Solving for strain along [0001] under uniaxial stress at a prescribed volume per atom of Cu (hcp)

For Cu (hcp), which strain along [0001] under uniaxial stress gives a volume per atom of 11.488 Å³ within 0.020 Å³? Calculations with SCAN in VASP 6.6.1 decide. The admissible settings are -1.6, -0.8, 0, +0.8 and +1.6 %, and no others.

First run, at -1.6 %: 11.180 Å³.
The value so far is too low. Since stretching a crystal usually gives it more volume, the next setting is 0 %, on the side this indicates. It gives 11.239 Å³.
Right direction, too short. Next run at +0.8 %: 11.379 Å³.
The last two runs, joined by a straight line, put the target near +1.42 %. Run at +1.6 %, the closest available: 11.490 Å³.
This is within the tolerance, and the search ends.